This search targets an electron affinity of 3.126 eV (within 0.070 eV) among 12 films with (11-20) faces that contain germanium. I calculate candidates one by one with r2SCAN in the unnamed plane-wave code.

I start from the band gap values of the candidates, known from earlier calculations and collected in the following table.

| candidate | crystal structure | film | band gap (eV) |
|---|---|---|---|
| SiGe3Sn2(11-20) | P3m1 | 4.2 Å, H-capped | 2.0 |
| SiGe(11-20) | P3m1 | 6.0 Å, H-capped | 1.8 |
| Si2GeSn(11-20) | P3m1 | 4.0 Å, H-capped | 2.8 |
| Ge3Sn(11-20) | P3m1 | 4.2 Å, H-capped | 2.8 |
| Si2GeC(11-20) | P3m1 | 8.7 Å | 0.2 |
| SnGeSiC(11-20) | R3m | 3.8 Å | 1.1 |
| Ge2Sn3C(11-20) | P3m1 | 4.1 Å | 0.6 |
| CdGeAsP(11-20) | R3m | 4.1 Å | 1.3 |
| ZnGeN2(11-20) | R3m | 6.4 Å | 1.0 |
| MgGeN2(11-20) | P3m1 | 9.6 Å | 1.2 |
| Al8SiGeC4(11-20) | – | 7 Å, Ge at the surface | 0.5 |
| Ge2Pb3Te5(11-20) | – | 11 Å, Ge at the surface | 0.2 |

In earlier results for films with (11-20) faces that contain germanium, candidates with a larger band gap mostly showed a smaller electron affinity. I choose the next candidate accordingly.

The first candidate is SnGeSiC(11-20), for which I obtain 4.036 eV. Since the value is too high, the next candidate should have a larger band gap. I take SiGe3Sn2(11-20) (2.0 eV), which yields 3.050 eV. A linear estimate from the last two points gives a band gap of about 1.9 eV. I therefore calculate SiGe(11-20), with 1.8 eV the closest remaining, and get 3.083 eV. This crystal matches the target of 3.126 eV within the tolerance, so it is the one I was looking for. The search took three runs.